The aim is to find the thickness of a film with (110) faces at which InP (zinc blende) has a band gap of 1.679 eV, to within 0.006 eV. Calculations use HSE06@PBE in GPAW 26.7.0. All crystals entered the calculations in structures previously relaxed with PBEsol. Runs are possible only at 4.2, 10.4, 16.6 and 22.8 Å, so the answer is limited to these settings.

A first run at 4.2 Å yields 2.376 eV.

Run one was made at the edge of the available settings. Its value was too high, which leaves settings on one side only. Setting 16.6 Å comes next and gives 1.676 eV. With this, the target is met and the search is complete.